Finding a target band gap among crystals that contain tin

To find which of 8 crystals that contain tin reaches a band gap of 0.841 eV within 0.070 eV, the band gap is calculated for one candidate after another with PBEsol+D3 in SIESTA. The structures used here come from an earlier relaxation with PBEsol. Known values of mean atomic mass for the candidates:

```
candidate     structure  mean atomic mass (u)
Sn5PbC6            P3m1                  72.7
Cs2Sn2Br3Cl3      P-4m2                  84.9
MgCdSn2O6            R3                  47.0
Sn2CO6             C222                  38.4
Ge3Sn              P3m1                  84.1
Si2GeSnO8          Cmm2                  31.3
Si6SnC7             R3m                  26.5
Cs2SnI6           Fm-3m                 127.3
```

The choice follows a trend seen in earlier results for crystals that contain tin: where the mean atomic mass is higher, the band gap is mostly smaller.

The first candidate is MgCdSn2O6, with a calculated band gap of 1.639 eV. Too high. The next choice is Ge3Sn, whose mean atomic mass is higher at 84.1 u. It yields 0.000 eV. Linear estimate: mean atomic mass about 65.1 u. Nearest remaining candidate: Sn5PbC6, at 72.7 u. Result: 0.579 eV. The search stops here with no match. For the mean atomic mass, the results so far and the search rule give a range of 47.0 u to 72.7 u, which contains no untried candidate. In total, three runs were made, and the closest was Sn5PbC6 with 0.579 eV.